# The maximum zone-centre phonon frequency without LO shift of crystals of space group R3m and the search for a target value

Task: find which of 11 crystals of space group R3m has a maximum zone-centre phonon frequency without LO shift of 506 cm⁻¹ within 10 cm⁻¹, calculating the maximum zone-centre phonon frequency without LO shift with MACE-MPA-0 in MACE for one candidate at a time. Earlier calculations give the volume per atom of each candidate:

| candidate | volume per atom (Å³) |
|---|---|
| YScGa2N4 | 11.375 |
| Hf4TeS7 | 24.374 |
| BaTiS3 | 22.889 |
| BaTiO3 | 13.483 |
| MgMnSeS | 19.463 |
| K2RuBr3Cl3 | 30.462 |
| LiBS2 | 15.072 |
| AlBP2 | 16.060 |
| NbVBC | 10.617 |
| HfSiC2 | 13.450 |
| Al4Sb3As3P4 | 25.881 |

The choice is guided by earlier results for crystals of space group R3m: a larger volume per atom mostly means a lower maximum zone-centre phonon frequency without LO shift.

The first candidate is MgMnSeS, with a maximum zone-centre phonon frequency without LO shift of 251 cm⁻¹. The result is too low. NbVBC, with the smaller volume per atom of 10.617 Å³, follows and gives 637 cm⁻¹. A linear estimate places the target near a volume per atom of 13.619 Å³. Of the remaining candidates, BaTiO3 (13.483 Å³) is closest and yields 540 cm⁻¹. By a straight line through the last two results, the target lies at a volume per atom of about 14.488 Å³, so LiBS2 (15.072 Å³) is next: 773 cm⁻¹. Against the rule of thumb, LiBS2 lands further from the target. Volume per atom alone does not decide, and the search goes on. To come down, the search turns to a larger volume per atom: AlBP2 (volume per atom 16.060 Å³) yields 509 cm⁻¹. This matches 506 cm⁻¹ within the tolerance, so this crystal is the one looked for.